The task: find, among 10 films with (001) faces, a crystal whose electron affinity is 3.616 eV, within 0.100 eV. Each candidate gets its own PBE calculation in GPAW 26.7.0.

Previous calculations supply the band gap for all candidates, which the table shows.

| candidate | crystal structure | film | band gap (eV) |
|---|---|---|---|
| SrS(001) | rock salt | 12.1 Å | 2.59 |
| MgHf2O5(001) | Cmcm | 10.5 Å | 3.54 |
| SrSnTe2(001) | – | 13 Å, Sn at the surface | 0.79 |
| Mg2ZnO3(001) | Immm | 4.5 Å | 0.41 |
| ZnP2O6(001) | C2/c | 4.7 Å | 2.73 |
| WSBr(001) | F-43m | 10.1 Å | 0.69 |
| GeSnO4(001) | P2/c | 10.1 Å | 0.75 |
| Sr3Ca2O5(001) | – | 13 Å, Ca at the surface | 2.83 |
| KI(001) | rock salt | 10.8 Å | 3.84 |
| BiS2(001) | C2/m | 22.0 Å | 1.18 |

For films with (001) faces, earlier results link a larger band gap to a smaller electron affinity in most cases. We let this steer the search.

The first candidate is Sr3Ca2O5(001). It gives 1.416 eV. We need a higher value, so we choose BiS2(001), with a smaller band gap of 1.18 eV. Its result is 3.875 eV. Too high. A larger band gap should help, so we try SrS(001) (2.59 eV) and get 1.976 eV. The three runs do not produce a match. We expect the wanted crystal to have a band gap between 1.18 eV and 2.59 eV, based on the results so far and the guiding rule, yet no untried candidate falls between these values. The closest result remains 3.875 eV, for BiS2(001).